## The density of crystals that contain magnesium and the choice of one crystal to match a target

The target was a density of 2.95 g/cm³, with a tolerance of 0.08 g/cm³, and the candidates were 12 crystals that contain magnesium. Each run used PBE in the unnamed plane-wave code and covered a single candidate. The table below listed the candidates with their mean atomic mass, which was known before the search began.

```json
[
  {"candidate": "SrMg6Mo", "structure": "P4/mmm", "mean atomic mass (u)": 41},
  {"candidate": "SrMgCl4", "structure": "P4/mmm", "mean atomic mass (u)": 42},
  {"candidate": "Mg5NiS6", "structure": "P-3m1", "mean atomic mass (u)": 31},
  {"candidate": "MgSc2C2", "structure": "P6/mmm", "mean atomic mass (u)": 28},
  {"candidate": "MgI2", "structure": "fluorite", "mean atomic mass (u)": 93},
  {"candidate": "Mg3ZnS4", "structure": "P4/mmm", "mean atomic mass (u)": 33},
  {"candidate": "MgSn2O3", "structure": "P6/mmm", "mean atomic mass (u)": 52},
  {"candidate": "Mg5ZrN2", "structure": "F-43m", "mean atomic mass (u)": 30},
  {"candidate": "MgS3", "structure": "P-6m2", "mean atomic mass (u)": 30},
  {"candidate": "MgI", "structure": "wurtzite", "mean atomic mass (u)": 76},
  {"candidate": "MgI", "structure": "Fd-3m", "mean atomic mass (u)": 76},
  {"candidate": "MgSb", "structure": "rock salt", "mean atomic mass (u)": 73}
]
```

Earlier data on crystals that contain magnesium showed a higher mean atomic mass mostly paired with a higher density. The next candidate was chosen with this in mind.

We began with Mg3ZnS4 and obtained 3.15 g/cm³.

The last value exceeded the target, so MgSc2C2, with its lower mean atomic mass of 28 u, was calculated next, giving 2.72 g/cm³.

Drawing a straight line through the last two results, we estimated that the target lay at a mean atomic mass of about 31 u. The closest remaining candidate was Mg5NiS6 (31 u), which gave 2.99 g/cm³.

The value was close enough to 2.95 g/cm³, and the search stopped with this crystal.